Our goal is a defect formation energy of 2.6 eV, within 0.2 eV, among 12 point defects in crystals that contain selenium. We run r2SCAN+D3(BJ) in GPAW on one candidate at a time. Here are the outward shifts of the neighbours of the candidates, all from earlier calculations.

```
candidate	crystal structure	defect	mean outward shift of neighbours (Å)
HfPtSe2S2	Pm	S-on-Pt antisite, cell of 24 atoms	0.04
TaWSe2S2	P-6m2	Se vacancy, cell of 23 atoms	-0.08
NbMoSe4	P-6m2	Se vacancy (next to 3 Mo), cell of 23 atoms	-0.02
SnSe2	CdI2 type	Sn-on-Se antisite, cell of 27 atoms	-0.14
Sn4Se7S	Pm	S-on-Sn antisite (site 3 of 4), cell of 24 atoms	-0.06
HfSeS	Cm	Hf vacancy (next to 3 S and 3 Se), cell of 26 atoms	-0.27
TaWSe3S	P3m1	Se-on-S antisite, cell of 24 atoms	0.03
Bi3SbTe4Se2	R3m	Se vacancy (site 2 of 2), cell of 29 atoms	-0.12
Ga4Se3S	P3m1	S vacancy, cell of 31 atoms	-0.12
Sn4SeS7	Pm	Sn vacancy (site 3 of 4), cell of 23 atoms	-0.26
Ga2TeSe	P6_3mc	Se vacancy, cell of 31 atoms	-0.09
WMo3Se2S6	Cm	Mo vacancy (site 1 of 3), cell of 23 atoms	0.03
```

We can use a trend from earlier results here. For point defects in crystals that contain selenium, those with a larger outward shift of the neighbours mostly have a lower defect formation energy.

1. We start with the Se-on-S antisite in TaWSe3S, which gives 0.4 eV.
2. We are below the target. The next crystal, the Se vacancy in Ga2TeSe, has a smaller outward shift of the neighbours (-0.09 Å) and gives 3.5 eV.
3. The last two results give a linear estimate of about -0.06 Å for the outward shift of the neighbours. Of the crystals still left, the S-on-Sn antisite in Sn4Se7S is closest at -0.06 Å. Its result is 2.7 eV.

This is the one we were looking for, found after three runs.